# Exercise: the maximum atomic spin moment of ZrNbVN3 (Imm2) as a function of the biaxial strain in the (001) plane

Suppose we need ZrNbVN3 (Imm2) with a maximum atomic spin moment of -0.023 μB, within 0.040 μB. Which biaxial strain in the (001) plane achieves this? Calculations with PBEsol in VASP will tell. Calculations are available only at the following settings: -2.4, -1.6, -0.8 and 0 %.

To start, we try 0 %, which gives 0.863 μB. Our first choice was an extreme setting, and it produced a value that is too high. Only one side of the range is left to search. Running -1.6 % gives 0.282 μB.

Drawing a straight line through the last two points gives an estimate of about -2.44 %. We run the nearest setting, -2.4 %, and get 0.001 μB. Since this result is within the tolerance of the target, no further run is needed.